For 9 films that contain tellurium, an electron affinity of 1.9 eV is sought, within 0.1 eV. One candidate at a time is calculated, using MS2 in GPAW. A separate method, PBEsol, was used earlier to relax the structures. For each candidate, band gap has already been calculated. The results are given in the table.

| candidate | crystal structure | film | band gap (eV) |
|---|---|---|---|
| ZnCdTe2(110) | I-42d | 11.1 Å | 1.742 |
| CdTe(10-10) | wurtzite | 7.9 Å | 1.589 |
| GeTe(100) | – | 12 Å, Ge at the surface | 0.440 |
| Ge3SnTe4(010) | Cm | 4.2 Å | 0.383 |
| TlBiTe2(11-20) | R-3m | 9.0 Å | 0.633 |
| KNaLi2Te2(110) | Pmma | 9.3 Å | 2.527 |
| Cd2TeSe(11-20) | R3m | 11.1 Å | 1.452 |
| LaCuTeO(100) | P4/nmm | 8.3 Å | 1.198 |
| CdHgTeSe(11-20) | R3m | 6.7 Å | 1.124 |

It has been found for films that contain tellurium that, where the band gap is larger, the electron affinity is mostly smaller. This guides the search. The first choice is Cd2TeSe(11-20), with a result of 4.1 eV. Too high a value is found. Next comes KNaLi2Te2(110), whose band gap is larger, at 2.527 eV. The result is 1.9 eV. With this crystal, the search is complete after two runs.